**BaHgF4 (R-3m): pressure for a specified lattice parameter c**

Task: find the pressure at which the lattice parameter c of BaHgF4 (R-3m) reaches 20.15 Å, within 0.03 Å. Calculations with PET-OMat-S in UPET 0.3.1 answer this. Runs are possible only at 0, 2, 4 and 8 GPa.

A first calculation at 8 GPa yields 19.83 Å. The current value is too low, and pressure usually shortens the lattice parameters. The search therefore moves to 2 GPa. The result there is 20.21 Å.

Next is 4 GPa, between 2 GPa and 8 GPa, which bracket the target. It gives 20.06 Å. Look at 2 GPa and 4 GPa. No other setting lies between them. The target of 20.15 Å falls between their results. But both results miss the tolerance. So the search ends with 2 GPa as the closest, at 20.21 Å. Drawing a straight line between the two results gives about 2.8 GPa.